Finding the share of Se replaced by Te that gives Pt2SnSe4S2 (single layer) the wanted lattice parameter b

The question is at which share of Se replaced by Te the lattice parameter b of Pt2SnSe4S2 (single layer) reaches 11.009 Å, within 0.020 Å. I answered it with MACE-MPA-0+D3(BJ) calculations in MACE. Any run would have to use one of 0, 25, 50, 75 and 100 %.

I started at 50 %. That gives 11.198 Å. That lies above the target. A second run at 25 % was needed to find the direction. It gives 11.128 Å.

The last step helped, but not enough. 0 %, further along, gives 11.020 Å. That is within the tolerance, so the search stops here.